Our task is to find, among 11 crystals of four elements, a crystal with a minimum direct gap of 0.86 eV, within 0.10 eV. Each candidate is calculated in turn with PBE+D3(BJ), using CP2K 2026.2. The geometries entering these calculations come from a prior relaxation with PBE. The mean atomic mass of each candidate is known beforehand and is listed below.

| candidate | structure | mean atomic mass (u) |
|---|---|---|
| AlGa3Sb2P2 | Pmm2 | 68 |
| Al2Ga3InN6 | P3m1 | 38 |
| Na7LiB4O10 | P1 | 17 |
| ZnGa4CdO8 | C2/m | 42 |
| Na7AgB4O10 | P1 | 21 |
| GaCuAsCl | I2_12_12_1 | 61 |
| LiGe2BiO6 | P4/mmm | 46 |
| Cs2Zn3SeN2 | P6/mmm | 71 |
| ZnCdTeSe | P3m1 | 96 |
| Al8GaInAs10 | Cm | 57 |
| MgZn4CdO6 | Cm | 41 |

For crystals of four elements, earlier results suggest that the mean atomic mass and the minimum direct gap tend to move in opposite directions: a higher mean atomic mass mostly comes with a smaller minimum direct gap. This helps us choose among the candidates.

Our first choice is ZnGa4CdO8, for which we obtain 0.72 eV.

Since the value is too low, the search turns to a lower mean atomic mass, choosing MgZn4CdO6 (41 u). It gives 0.74 eV.

As the last result is too low, we pick Al2Ga3InN6, whose mean atomic mass of 38 u is lower, and find 1.09 eV.

So the search comes to an end without finding the crystal. If the guiding rule holds, its mean atomic mass ought to lie between 38 u and 41 u, and the results gathered so far agree with that, but no candidate we have not yet tried has a mean atomic mass in this range. The closest value we obtained was 0.74 eV, for MgZn4CdO6.